### Pressure required for a target Young's modulus in ZrN (rock salt)

For ZrN (rock salt), the pressure is varied until the Young's modulus is within 4.0 GPa of 423.7 GPa. The runs use PBEsol in VASP 6.6.1. The available settings are limited to 0, 2.5, 5 and 10 GPa.

At 2.5 GPa, the first calculation gives 406.5 GPa. The value is too low. A single run gives no direction, so a second run follows at 10 GPa, giving 434.9 GPa.

The linear estimate from the last two runs is about 7.0 GPa. The closest setting that can be run is 5 GPa, and it gives 416.3 GPa. None of the available settings reaches 423.7 GPa within the tolerance. The target lies between the results of the adjacent settings 5 GPa and 10 GPa, and 5 GPa is the closer of the two at 416.3 GPa. Linear interpolation gives an estimate of about 7.0 GPa.